On the choice of pressure that gives Cu2SeS (P3m1) a desired mean nearest-neighbour distance

We ask what pressure brings the mean nearest-neighbour distance of Cu2SeS (P3m1) to 2.209 Å, allowing a deviation of 0.006 Å. The answer is sought through calculations with PET-OMat-S in UPET 0.3.1. At our disposal are runs at the settings 0, 5, 10, 15 and 20 GPa and at no others, and it is within this set that the answer has to be found.

The first run, at 0 GPa, gives 2.296 Å.
It is known that pressure usually brings the atoms closer together. With the current value too high, this fixes the side on which the search must continue, and the run with 5 GPa returned 2.257 Å.
The last two runs, joined by a straight line, suggest that the target is reached at about 11.2 GPa. We therefore take 10 GPa, the nearest setting, and obtain 2.231 Å.
Drawing a straight line through the last two points, one expects the target near 14.2 GPa. The run at 15 GPa, the nearest setting to this, yields 2.206 Å.
That is close enough to 2.209 Å, so no further run is needed.